Which of 10 crystals of three elements has a mean nearest-neighbour distance of 2.7530 Å, within 0.0300 Å? The mean nearest-neighbour distance is calculated with PBE in VASP, one candidate at a time.

Known values of mean atomic mass for all candidates are as follows.

| candidate | structure | mean atomic mass (u) |
|---|---|---|
| MgFe2B2 | I4/mmm | 31.52 |
| Nb3Mn3Al2 | R3m | 62.19 |
| Co3Ni2Pd | P-3m1 | 66.77 |
| Si3GeC6 | Cm | 22.90 |
| Ni3PdSi4 | R3 | 49.35 |
| WMoO4 | Pc | 57.30 |
| Al4AsP3 | P-43m | 34.47 |
| NbW2Mo3 | Cmm2 | 124.74 |
| Mg4SiGe | R-3m | 32.99 |
| TaNbCo4 | P-3m1 | 84.93 |

For crystals of three elements, earlier results indicate that the mean nearest-neighbour distance is mostly larger where the mean atomic mass is higher, which informs the choice of candidate.

Starting with MgFe2B2, the mean nearest-neighbour distance comes out as 2.0872 Å. Too low. Next comes TaNbCo4, whose mean atomic mass is higher at 84.93 u, and it gives 2.5003 Å. From a linear estimate through the last two results, the target lies near a mean atomic mass of 117.60 u. The closest remaining candidate is NbW2Mo3, at 124.74 u, giving 2.7376 Å. The search is complete, since this crystal's result is within the tolerance.